Tuning the volume per atom of BiSe (rock salt) by share of Bi replaced by Y

The volume per atom of BiSe (rock salt) is to reach 26.0 Å³, within 0.2 Å³, by choice of the share of Bi replaced by Y. Runs use PBEsol in GPAW. The settings open to calculation are 0, 25, 50, 75 and 100 %, and no others.

First run at 100 %: 22.9 Å³.

Because the first run, at the end of the range, already came out too low, the search moves to the remaining side and continues with 50 %: 25.9 Å³. That is close enough to the target, so the search stops here.